We want the mean nearest-neighbour distance of Si3Ge3N8 (P-6) to come to 1.775 Å, give or take 0.001 Å, and we look for the strain along [0001] under uniaxial stress that does this. Each run is a PBE calculation in VASP 6.6.1. Our choice is restricted to -2, -1, 0, +1 and +2 %, because these are the only settings at which a run can be done.

The first run, at −1 %, gives 1.772 Å. At this point the value is too low. Recall that stretching a crystal usually moves its atoms apart. Following this, we move to +1 %, which gives 1.778 Å. A straight line through the last two runs reaches the target at about 0.0 %. The nearest setting available is 0 %, and it gives 1.775 Å. That is within the tolerance, and the search ends here.